Search over biaxial strain in its plane for a target work function in VCl3 (single layer)

Calculations with BLYP in SIESTA were run to find the biaxial strain in its plane that brought the work function of VCl3 (single layer) to 5.91 eV within 0.01 eV. Runs were possible only at -1.2, 0, +1.2 and +2.4 %.

Run one was done at 0 % and gave 5.86 eV. The result fell short of the target, and a single run did not show which way to go. A second run at +1.2 % gave 5.91 eV. The tolerance was met, and the search ended here.